Selection from crystals that contain silicon by band gap

Among 11 crystals that contain silicon, one with a band gap of 6.199 eV to within 0.200 eV was sought. Candidates were calculated one at a time with HSE03 in VASP. Prior to computing the properties, each structure was relaxed with PBE. Each candidate's mean atomic mass, known before the search, is shown below.

| candidate | mean atomic mass (u) |
|---|---|
| Si2N2O (Cmc2_1) | 20.0 |
| Hf2TiSiO8 (I-4m2) | 46.7 |
| Ti3Pt3SiGe2 (I-4m2) | 100.2 |
| SiGeN2O (Cc) | 28.9 |
| SiGeO4 (P6_3mc) | 27.5 |
| HfTiSi2O8 (Cmmm) | 34.2 |
| Li2SiO3 (Cmc2_1) | 15.0 |
| Ag4SiCO6 (C2) | 47.3 |
| SiGe (P3m1) | 50.4 |
| SiGe3N4O2 (P1) | 33.4 |
| SiGe (P-3m1) | 50.4 |

Among crystals that contain silicon, a higher mean atomic mass has mostly gone with a smaller band gap in earlier results, and the choice of candidates follows this trend.

1. To begin, SiGe (P3m1) is taken, giving a band gap of 1.039 eV.
2. Since the value falls short, a candidate with a lower mean atomic mass comes next. That is Li2SiO3 (15.0 u), which gives 6.657 eV.
3. The linear estimate based on the last two results is a mean atomic mass of about 17.9 u. Of the candidates not yet calculated, Si2N2O (20.0 u) lies nearest and yields 6.163 eV.

This matches 6.199 eV within the tolerance, and the search ends with this crystal.